**A target elastic constant C11 among crystals of space group I422**

The workflow calculates the elastic constant C11 of 12 crystals of space group I422, one at a time. It stops when a result lies within 7 GPa of 135 GPa. The calculations use PET-OMAD-S in UPET. The following table lists the formation energy of each candidate. These values come from earlier calculations.

\begin{tabular}{lr}
\hline
candidate & formation energy (eV/atom) \\
\hline
Na4MgAg & 0.05 \\
ZnAl4Pt & -0.36 \\
HgRhPb4 & 0.01 \\
Ta4BC & -0.38 \\
Na4MgCu & 0.17 \\
KNaAl2Te4 & -0.70 \\
AuRhPb4 & -0.05 \\
Al4CuRh & -0.45 \\
Hf4ZnSi & -0.47 \\
ZnAl4Cu & -0.06 \\
Al4CuRu & -0.33 \\
PtRhPb4 & -0.10 \\
\hline
\end{tabular}

Among crystals of space group I422, a higher formation energy mostly goes with a lower elastic constant C11. The search uses this to choose the next candidate.

The first candidate is PtRhPb4. Its elastic constant C11 comes out as 120 GPa. The value is too low. Al4CuRu is calculated next, because its formation energy of -0.33 eV/atom is lower. The result is 133 GPa. The target of 135 GPa is met by this crystal. The search stops after two runs.